Solution: tuning the mean nearest-neighbour distance of In2O3 (Pbcn) through the share of In replaced by Al

The task is to find the share of In replaced by Al that brings the mean nearest-neighbour distance of In2O3 (Pbcn) to 1.911 Å within 0.008 Å. I use PBE in VASP for each run. Runs are only possible at 0, 37.5, 62.5, 75 and 100 %.

At 62.5 % I obtain 1.935 Å.
This is too high, and one run does not tell me which way to go, so I try 0 %. It gives 2.171 Å.
The last step went the wrong way, so I try 100 % on the other side. It gives 1.876 Å.
Between 62.5 % and 100 % the result passes the target, so my next run is at 75 %. It yields 1.916 Å.
With this I have met the target of 1.911 Å after four runs.